### Finding the biaxial strain in the (110) plane that gives Mn2Al (I4/mmm) the wanted in-plane stress

At what biaxial strain in the (110) plane does the in-plane stress of Mn2Al (I4/mmm) come to -1.661 GPa, to within 0.300 GPa? I looked for it with MACE-MPA-0, run in MACE. I can only run it at -1, -0.5, +0.5 and +1 %.

I started at -1 %. That gives -3.058 GPa.

The current value is too low. The relevant fact here is that more stretching needs more tensile stress. Following it, the next setting is -0.5 %. That run gives -1.481 GPa. This is close enough to -1.661 GPa. The search ends after two runs.